# Choosing from crystals that contain strontium on the basis of formation energy

Among 15 crystals that contain strontium, one is sought whose formation energy lies within 0.100 eV/atom of -0.528 eV/atom. The formation energy is obtained candidate by candidate from PBE calculations in VASP 6.6.1. The following table gives, for each candidate, the mean nearest-neighbour distance as found in earlier calculations.

| candidate | mean nearest-neighbour distance (Å) |
|---|---|
| SrTi2Si2 (P4mm) | 2.6206 |
| BaSrDyTaO6 (F-43m) | 2.2273 |
| Sr2ZrPbO6 (Amm2) | 2.1864 |
| Sr2SnS4 (Ama2) | 2.5677 |
| SrScTaZnO6 (F-43m) | 2.1426 |
| Ba2SrSn3O9 (P-3m1) | 2.2488 |
| SrPdPt4 (P-6m2) | 2.7865 |
| Sr2MnCoO5 (P4/mmm) | 2.0624 |
| SrLi2Ta2O7 (I4/mmm) | 2.0513 |
| SrCdF4 (P4/mmm) | 2.4330 |
| SrAu2As2 (P4/nmm) | 2.7958 |
| Ba3SrTa2In2O12 (I4mm) | 2.1933 |
| Sr2ZrHfO6 (C2/m) | 2.1790 |
| Ba3SrBiSb (Imm2) | 3.5829 |
| SrSn2PbO6 (I4mm) | 2.1793 |

In earlier results for crystals that contain strontium, those with a larger mean nearest-neighbour distance have mostly shown a higher formation energy. The search makes use of this.

The search begins with Ba2SrSn3O9, which gives -2.171 eV/atom. With the result below the target, SrAu2As2 follows, having a mean nearest-neighbour distance of 2.7958 Å, which is larger. Its result is -0.514 eV/atom. As the value meets the target of -0.528 eV/atom within the tolerance, the search ends with this crystal.